We're searching for the biaxial strain in the (110) plane that gives GeO2 (rutile) a minimum direct gap of 2.099 eV, plus or minus 0.030 eV, by running WC in Elk at several settings. One thing to keep in mind: the structures were relaxed beforehand with a different method, r2SCAN. Runs exist for -2.25, -1.5, -0.75 and 0 %. Those are the only settings we can pick from.

Starting at -0.75 %, the result is 1.898 eV.
That's under the target, and a single run doesn't show the direction. So we try -1.5 %, and that gives 2.088 eV.
This result is within the tolerance, which ends the search.